**Target density within crystals of space group P6_3mc**

This entry searches 10 crystals of space group P6_3mc for a density of 5.710 g/cm³. A deviation of 0.200 g/cm³ is accepted. Each candidate is calculated in turn with MACE-MPA-0 in MACE 0.3.16. The following table lists each candidate with its mean atomic mass.

```
candidate  mean atomic mass (u)
MoSiC2                       37
YAuSn                       135
SmCuSn                      111
MnPbS3                       72
TiSiO4                       23
MgZn2O3                      34
SiGeO4                       27
TiGeO4                       31
TiSnO4                       38
TiCrAlC                      35
```

This search draws on earlier results for crystals of space group P6_3mc. In those, the density was mostly higher when the mean atomic mass was higher. The next candidate is chosen accordingly.

The search starts with MoSiC2. The result is 5.282 g/cm³.

A result that is too low calls for a higher mean atomic mass. The candidate TiSnO4 has 38 u. It yields 2.327 g/cm³.

The step to TiSnO4 went the wrong way. The rule of thumb does not always hold. The mean atomic mass is one factor among others. A result that is too low calls for a higher mean atomic mass. The candidate SmCuSn has 111 u. It yields 8.049 g/cm³.

If the last two results are joined by a straight line, the target corresponds to a mean atomic mass of roughly 81 u. Among those not yet calculated, MnPbS3 (72 u) is nearest, and the result is 5.824 g/cm³.

This crystal is the one that was looked for.